Formation energy as a selection criterion for crystals of space group Fm-3m

Calculations with LDA in VASP 6.6.1 are carried out on 11 crystals of space group Fm-3m, one at a time, to find one with a formation energy of -1.59 eV/atom, within 0.08 eV/atom.

For all candidates, the mean nearest-neighbour distance has already been calculated. The values are collected below.

```
candidate	mean nearest-neighbour distance (Å)
NaLaZr2O6	2.2071
Sr2LaZrO6	2.2589
Ag3Sn	2.8442
TaInGe2O6	2.1347
Ba2ZrPbO6	2.2455
BaSrNb2O6	2.1778
Ba2ScSbS6	2.6562
K2TeCl6	2.7265
K2MoCl6	2.5673
Ba2ZrTaO6	2.1928
BaSrZr2O6	2.2376
```

Among crystals of space group Fm-3m, a larger mean nearest-neighbour distance has mostly been found together with a higher formation energy in earlier results, and the search is directed accordingly.

For Ag3Sn, the first crystal considered, the calculation gives 0.00 eV/atom.

Since the result exceeds the target, the next candidate should have a smaller mean nearest-neighbour distance. K2MoCl6, at 2.5673 Å, is selected and yields -1.59 eV/atom.

This is the crystal that was sought, and the search concludes here.